Determination of the strain along [0001] under uniaxial stress at which NaS (P6_3/mmc) attains a prescribed band gap

This problem asks for the strain along [0001] under uniaxial stress that brings the band gap of NaS (P6_3/mmc) to 1.228 eV, within 0.004 eV. Each run is a PBE+D4 calculation in CP2K. The settings for which runs can be made are limited to -1, -0.5, 0, +0.5 and +1 %. Values between or beyond these cannot be calculated.

The first run, at 0 %, gives 1.183 eV.

This is below the target. To learn which way to go, a second run is made at −0.5 %, which gives 1.203 eV.

A straight line through the last two runs reaches the target at about −1.12 %. The nearest available setting is −1 %, which gives 1.226 eV.

The result agrees with the target of 1.228 eV within the tolerance, so the search is complete after three runs.

The runs described above are listed in the table below, in the order in which they were carried out.

| strain (%) | band gap (eV) |
|---|---|
| 0 | 1.183 |
| −0.5 | 1.203 |
| −1 | 1.226 |